**Target density among crystals that contain tellurium**

The aim is to find, among 9 crystals that contain tellurium, a crystal whose density is 6.61 g/cm³ within 0.10 g/cm³. Each candidate is calculated in turn with vdW-DF-cx in SIESTA.

Below, each candidate is listed with its known mean atomic mass.

```
candidate    structure  mean atomic mass (u)
MgBe3Te2S2         R3m                 46.33
Ga2TeSe          P-3m1                 86.50
BiAsTe            P3m1                137.17
GaSnTe2         P4/mmm                110.91
SnTe2        CdI2 type                124.64
NbMoTeSe3         P3m1                 92.23
ZnHg4Te5          Imm2                150.57
Nb2W2TeSeS6         Pm                 79.37
SnPbTeSe        P4/mmm                133.12
```

For crystals that contain tellurium, earlier results link the mean atomic mass to the density. Those with a higher mean atomic mass mostly have a higher density. The search makes use of this trend.

1. Starting with ZnHg4Te5, the result is 7.61 g/cm³.
2. The result is above the target. A lower mean atomic mass is chosen next: SnTe2, with 124.64 u, which gives 6.57 g/cm³.

This crystal is the one that was sought. Its value matches the target of 6.61 g/cm³ within the tolerance.